The question is at which share of Sr replaced by Ba the shear modulus of SrO (rock salt) reaches 51.6 GPa, within 1.0 GPa. I answered it with calculations using PBEsol in VASP. Settings other than 0, 25, 50, 75 and 100 % could not be run, so only those values are covered.

At 0 %, the first calculation comes out at 60.0 GPa.

With the first run at the end of the range already too high, the search could only move one way. Running 50 % gave 46.0 GPa.

Drawing a straight line through the last two points puts the target near 30 %. At 25 %, the closest setting available, the result is 52.0 GPa.

With that, the target is met within tolerance and no further runs are needed.